Problem: at which share of O replaced by P does the lattice parameter b of BaSrTi2O6 (Amm2) reach 5.82 Å, within 0.01 Å? We answer this with optB88-vdW calculations in SIESTA. Calculations are available only at the following settings: 0, 4.17, 8.33 and 16.67 %.

The first run, at 0 %, gives 5.65 Å. Here the first result is too low, and it came from an extreme setting. That leaves settings on one side only. Taking 4.17 % next, we obtain 5.66 Å. That step went the right way but not far enough, so the next run is at 8.33 %, further on. It gives 5.71 Å. Fitting a straight line to the last two results puts the target at roughly 17.5 %. Running at 16.67 %, the nearest setting, gives 5.82 Å. Here the result meets the target within the tolerance, and the search is complete after four runs.

Each run described so far appears in the following table, in order of execution.

```
share replaced (%),b (Å)
0,5.65
4.17,5.66
8.33,5.71
16.67,5.82
```